Biaxial strain in its plane required for a specified electron affinity in ZrSe3 (single layer)

The task is to determine the biaxial strain in its plane that brings the electron affinity of ZrSe3 (single layer) to 5.057 eV within 0.007 eV. All runs use PBEsol in Quantum ESPRESSO 7.5. The accessible settings are limited to -0.8, 0, +0.8 and +1.6 %.

At 0 %, the first result is 5.001 eV. This is below the target. One run does not show which direction to go, so a second run is made at +0.8 %. It gives 4.953 eV. By a linear estimate, the target lies at about −0.93 %. Running at the nearest available setting, −0.8 %, gives 5.054 eV. This satisfies the tolerance, so no further runs are needed. Total: three runs.